The question addressed here is at which biaxial strain in its plane the mean nearest-neighbour distance of SrZrTe6 (single layer) reaches 3.137 Å, within 0.002 Å. It is answered by MACE-MPA-0 calculations in MACE. The set of settings at which runs are possible is limited to 0, +1.2, +2.4 and +3.6 %.

A first calculation at 0 % gives 3.097 Å. The current value is too low. It is known that stretching a crystal usually moves its atoms apart. The search therefore moves to +2.4 %, which yields 3.129 Å.

The last step went in the right direction but not far enough. The next run, at +3.6 %, further along, gives 3.137 Å. Since this is within the tolerance, the search terminates here, having required three runs.

All runs discussed in this section are summarised in the table below, in the order of execution.

```
strain (%)  mean nearest-neighbour distance (Å)
0                                         3.097
2.4                                       3.129
3.6                                       3.137
```